Finding a suitable effective hole mass among crystals that contain arsenic

The task is to find which of 10 crystals that contain arsenic has an effective hole mass of 0.129 mₑ, within 0.010 mₑ. We shall calculate the effective hole mass with PBE+D3 in GPAW, taking one candidate after another. These calculations start from crystal structures that had been relaxed with another method, namely PBE.

The table below lists the band gap of each candidate, taken from earlier calculations.

```
candidate           band gap (eV)
Al3Ga2As2P3 (Cm)             1.47
LiAsSe2 (Cc)                 0.69
Al2AsP (P-4m2)               1.48
Al7Sb2As2P3 (P1)             1.31
AlGa3In2As5P (P1)            0.33
Al2AsP (Pm)                  1.33
AlGa3In2As3P3 (P1)           0.74
Al2SbAs (R3m)                0.37
Ga4In4As3P5 (Cm)             0.31
Ga2AsP (P-4m2)               0.86
```

We can use earlier results for crystals that contain arsenic here: those with a larger band gap mostly have a larger effective hole mass, so this guides the choice.

We start with Al3Ga2As2P3, whose effective hole mass comes out as 0.241 mₑ. That is too high, so we pick a crystal with a smaller band gap: Al7Sb2As2P3, whose band gap is 1.31 eV. It gives 0.319 mₑ. This time the rule of thumb fails: Al7Sb2As2P3 is further from the target than before. So band gap is not all that counts, and we keep going. We are above the target, so we go to AlGa3In2As3P3, whose band gap is smaller at 0.74 eV. This gives 0.132 mₑ. That falls within the tolerance, so the search among the crystals is complete.